Aim of this series: the pressure giving Mg4Zn3O7 (R3m) a volume per atom of 9.75 Å³ within 0.02 Å³, found from runs with CHGNet 0.3.0 in the chgnet package. Only the settings 0, 2, 4 and 8 GPa were available for runs.

Run 1 was made at 8 GPa and gave 9.41 Å³. The value so far was too low. Since pressure lowers the volume per atom, the next run used 2 GPa, on the side this pointed to, and gave 9.74 Å³. This result was close enough to the target of 9.75 Å³, within the tolerance, and the search was finished.